At which biaxial strain in the (001) plane does the in-plane stress of In2Fe2SeC (P4mm) reach 1.51 GPa, within 0.30 GPa? PBEsol calculations in VASP 6.6.1 answer this. The set of possible settings consists of -1.6, -0.8, +0.8 and +1.6 % and nothing in between.

A first run at -1.6 % returns -3.59 GPa.

The current result is too low. We use the fact that more stretching needs more tensile stress and choose +0.8 % as the next setting. This run gives 1.68 GPa.

With this run the target 1.51 GPa is met within the tolerance. The search is complete after two runs.